## In-plane stress of ZnCd2SnO4 (Pm) as a function of biaxial strain in the (001) plane

Target: in-plane stress of ZnCd2SnO4 (Pm) equal to 1.2 GPa ± 0.3 GPa, varying the biaxial strain in the (001) plane. Method: MACE-MPA-0+D3(BJ), run in MACE 0.3.16. Calculations are available only at the following settings: -2.4, -1.2, +1.2 and +2.4 %.

Starting at +2.4 %, the result is 2.6 GPa. The setting +1.2 % is chosen next, since the value so far is too high and more stretching needs more tensile stress. The calculation at +1.2 % gives 1.3 GPa. The deviation from 1.2 GPa is within the tolerance. The search is complete after two runs.